Which of 10 crystals that contain indium has a band gap of 1.163 eV, within 0.060 eV? This is answered by calculating the band gap of one candidate at a time, with PBEsol in SIESTA.

Listed below is the formation energy for each candidate, known from calculations carried out earlier.

\begin{tabular}{lr}
\hline
candidate & formation energy (eV/atom) \\
\hline
Al5InAs6 (P3m1) & -0.3902 \\
Al3InP4 (P-4m2) & -0.4722 \\
GaIn2AsP2 (I-4m2) & -0.2348 \\
In8AuSb (C222) & -0.0435 \\
Ga6InN7 (R-3m) & -0.2675 \\
AlGa3In2As6 (C2) & -0.2913 \\
AlInP2 (R3m) & -0.3631 \\
InAuBi (half-Heusler) & -0.0187 \\
Al4Ga3In3Sb10 (Pm) & -0.0958 \\
KInF4 (I-4m2) & -2.5354 \\
\hline
\end{tabular}

Among crystals that contain indium, earlier results suggest that the band gap mostly falls as the formation energy rises. The search uses this to choose the next candidate.

For the first candidate, Al3InP4, the calculation gives 1.408 eV.

The last result is too high, so a crystal with a higher formation energy is next: AlGa3In2As6, whose formation energy is -0.2913 eV/atom. It gives 0.298 eV.

A linear estimate from the last two results places the target near a formation energy of -0.4323 eV/atom. The closest remaining candidate is Al5InAs6, at -0.3902 eV/atom. It gives 1.135 eV.

This is the crystal that was looked for, found after three runs.